The question is simple to state: what biaxial strain in the (001) plane gives MgAl3B8 (Pmmm) a mean nearest-neighbour distance of 1.9699 Å, to within 0.0010 Å? Calculations with PBEsol in VASP 6.6.1 provide the answer. I can only run the calculation at the following settings: 0, +1.2, +2.4 and +3.6 %.

A run at +2.4 % comes first, and it yields 1.9659 Å. My result is too low at this point. Since stretching a crystal usually moves its atoms apart, the next setting should be +3.6 %. It gives 1.9732 Å. Between the neighbouring settings +2.4 % and +3.6 % the result passes 1.9699 Å, but neither of them comes within the tolerance. Of the two, +3.6 % is closer, giving 1.9732 Å. If I draw a straight line between them, it meets the target at roughly +3.1 %.